The aim is to find the pressure at which K2ReCl2F4 (P4/mmm) has a mean nearest-neighbour distance of 2.4374 Å, within 0.0030 Å. The runs were made with PBE in SIESTA 5.4.2. Only the settings 0, 3, 4.5 and 6 GPa are available for runs.

The search starts at 6 GPa, with a result of 2.4263 Å. Here the value is too low, and pressure usually brings the atoms closer together. This points to 4.5 GPa as the next setting, which yields 2.4393 Å. This is close enough to the target to fall within the tolerance, and the search finishes with two runs.